Candidate search for a given band gap among crystals of space group P2_1/m

Target: a band gap of 2.1 eV, within 0.2 eV, among 9 crystals of space group P2_1/m. Candidates are calculated one at a time with WC in SIESTA. All crystal structures come from a prior relaxation with PBEsol. The mean atomic mass of each candidate is already known:

```
candidate  mean atomic mass (u)
ZrHfO4                    55.62
Na5InS4                   35.80
ZrTiO4                    33.85
HfVS4                     59.61
HfTiS4                    59.10
ZrHfS4                    66.33
NiPdSi2                   55.32
LaYO3                     55.16
HfTaNbN3                  82.39
```

For crystals of space group P2_1/m, earlier results indicate that band gaps mostly fall as mean atomic masses rise. Candidates are chosen accordingly.

The search begins with ZrTiO4, which gives 3.0 eV.

A candidate with a higher mean atomic mass should bring the value down. The next one is Na5InS4, whose mean atomic mass is 35.80 u, and it gives 2.0 eV.

This crystal satisfies the search for 2.1 eV. Total: two runs.